Which of these 9 crystals of space group I-4m2 has a volume per atom of 38.3 Å³, within 0.6 Å³? I calculate the volume per atom one candidate at a time, with PBE in CP2K 2026.2. The table gives the known mean atomic mass of every candidate.

| candidate | mean atomic mass (u) |
|---|---|
| In3AsP2 | 80.2 |
| NbAlO4 | 30.6 |
| AlGa4As5 | 68.0 |
| AlGa4P5 | 46.1 |
| Sn4Pb | 136.4 |
| Si3GeSn2 | 65.7 |
| AlGa4N5 | 37.6 |
| TiSi2SnO8 | 29.2 |
| NiPtSi | 94.0 |

My choice follows earlier results for crystals of space group I-4m2, in which the volume per atom is mostly larger where the mean atomic mass is higher. The first calculation, for Si3GeSn2, gives 26.0 Å³. Too low a result was obtained, and the next candidate, NiPtSi, was picked for its higher mean atomic mass of 94.0 u. Its result is 14.3 Å³. Against expectation, NiPtSi ends up further from the target. Other things besides the mean atomic mass matter. I carry on. To bring the value up, we choose a crystal with a higher mean atomic mass, namely Sn4Pb (136.4 u). The result is 38.4 Å³. Sn4Pb meets the target with 38.4 Å³.